**On the strain along [001] under uniaxial stress at which LaAlO3 (cubic perovskite) attains a set mean nearest-neighbour distance**

At which strain along [001] under uniaxial stress does the mean nearest-neighbour distance of LaAlO3 (cubic perovskite) come to 2.058 Å, within 0.002 Å? Calculations with PET-OMat-S, run in UPET 0.3.1, are used to answer this. Runs are restricted to the settings -3, -2, -1 and 0 %.

A first run at 0 % gives 2.063 Å. The value so far is too high. Since stretching a crystal usually moves its atoms apart, -2 % was run next. It gave 2.048 Å. A straight line through the last two runs reaches the target at about -0.7 %. The nearest available setting, -1 %, gives 2.055 Å. A target of 2.058 Å falls between the results of the adjacent settings -1 % and 0 %. Both miss the tolerance. The best available is -1 %, at 2.055 Å. The target is reached at about -0.6 % on a straight line between the two results.